### Share of N replaced by C as a control on the lattice parameter c of BN (P-6m2)

The aim here is to find the share of N replaced by C at which BN (P-6m2) attains a lattice parameter c of 6.474 Å, to within 0.001 Å. The lattice parameter c is computed with rev-vdW-DF2 in VASP. Calculations are available only at the following settings: 0, 4.17, 7.14 and 12.5 %.

The search opens with a run at 4.17 %, which gives 6.463 Å. The value is too low, but with only one point the direction is unclear. A run at 7.14 % gives 6.456 Å. The direction of that step was wrong. Trying 0 % on the other side instead, the result is 6.474 Å. The value falls within the tolerance, and the search stops here, having used three runs.